I search for the share of Ga replaced by Al that brings the band gap of GaN (wurtzite) to 4.72 eV ± 0.10 eV, calculating with HSE06@PBE in GPAW. I used structures that had already been relaxed with PBEsol. Runs are available at 0, 33.3, 66.7, 83.3 and 100 % and at no other settings.

The first run, at 83.3 %, gives 5.13 eV. Too high so far. I probe 33.3 % to see which way the value moves, and obtain 4.01 eV. A linear estimate from the two latest runs gives about 65 %. The closest setting I can use is 66.7 %. It gives 4.76 eV. This meets the target within the tolerance, which ends the search after three runs.